This section determines the strain along [110] under uniaxial stress at which Ba2MnNiO6 (P4/mmm) has a transverse strain of 0.37 %, to within 0.04 %, using PBE calculations in GPAW. Only a fixed set of settings could be run, namely -1, -0.5, +0.5 and +1 %.

The first run, at +1 %, gave -0.35 %. It is known that a crystal that is stretched in one direction usually shrinks across it. Because the current value was too low, this pointed to +0.5 % as the next setting, and the run there gave -0.18 %. According to a linear estimate, the target lies at about -1.12 %. The run at -1 %, as close to this as the settings allow, gave 0.36 %. The result meets the target of 0.37 % within the tolerance, which ended the search after three runs.